To establish the biaxial strain in the (0001) plane that gives MnFe5 (P-3m1) an in-plane stress of −3.355 GPa (tolerance 0.700 GPa), a series of PBEsol calculations was performed with VASP. Runs are available at -1.5, -0.75, +0.75 and +1.5 % and at no other settings.

An initial calculation at −1.5 % returned −7.652 GPa. It is known that more stretching needs more tensile stress. With the current value too low, the search moved to −0.75 %, where the result was −3.726 GPa. The result is within the tolerance, and no further runs were needed. In total the search took two runs.